Zr2HfGeO8 (I-4): biaxial strain in the (001) plane required for a target band gap

We seek the biaxial strain in the (001) plane at which the band gap of Zr2HfGeO8 (I-4) reaches 4.17 eV within 0.01 eV, using calculations with PBEsol in Quantum ESPRESSO 7.5. Calculations are available only at -1, -0.5, 0, +0.5 and +1 %.

Starting at −1 %, the result is 4.27 eV. The first run used an extreme setting and gave a value above the target, so only settings on one side remain. The next is −0.5 %, which gives 4.24 eV. From a straight line through the last two results, the target lies at about +0.67 %. We run at +0.5 %, the nearest setting available, and obtain 4.17 eV. This lies within tolerance, so the search stops after three runs.